Which of 15 crystals that contain aluminium has a density of 10.14 g/cm³, within 0.20 g/cm³? We calculate the density one candidate at a time with WC in SIESTA 5.4.2. The table lists each candidate with its known mean atomic mass.

| candidate | structure | mean atomic mass (u) |
|---|---|---|
| TiAlWC | P6_3mc | 67.67 |
| Al3InSb4 | P-43m | 85.35 |
| Al3In | P-6m2 | 48.94 |
| AlGa3Ag4O8 | R-3m | 49.73 |
| AlGa2InAs2N2 | Pm | 57.39 |
| AlNiCuRu | P4mm | 62.57 |
| AlGa2As2N | P3m1 | 55.05 |
| AlCuAgPd | F-43m | 76.20 |
| Al5InN6 | Cm | 27.81 |
| Hf2AlC | R-3m | 98.99 |
| AlCu | CsCl type | 45.26 |
| Al2Pt | antifluorite | 83.01 |
| Al3Ga3As4P2 | Cm | 54.31 |
| Al2GaAs3 | P3m1 | 58.08 |
| Al3GaSe6 | R3 | 62.45 |

For crystals that contain aluminium, a higher density has mostly been found together with a higher mean atomic mass, and the selection relies on this.

The first candidate is Al3GaSe6, with a density of 4.97 g/cm³.

The value is too low. Next comes Hf2AlC, with a higher mean atomic mass of 98.99 u, giving 10.07 g/cm³.

No further candidates need to be examined, since this crystal meets the tolerance.